Our question is this: which pressure brings the lattice parameter a of Na6CdSn2 (C2/m) to 9.5416 Å, to within 0.0300 Å? To find out, we run calculations with PBEsol in GPAW. Only the settings 0, 2, 4 and 6 GPa can be used for the runs, so we have to pick from this list.

The calculation at 2 GPa comes first and gives 9.8888 Å. So far the value is too high. Here some physics helps: pressure usually shortens the lattice parameters. Following that, we try 4 GPa and get 9.6834 Å. A linear estimate based on the last two runs points to about 5.4 GPa. At 6 GPa, the nearest available setting, the result is 9.5323 Å. This result is within the tolerance, and we are done after three runs.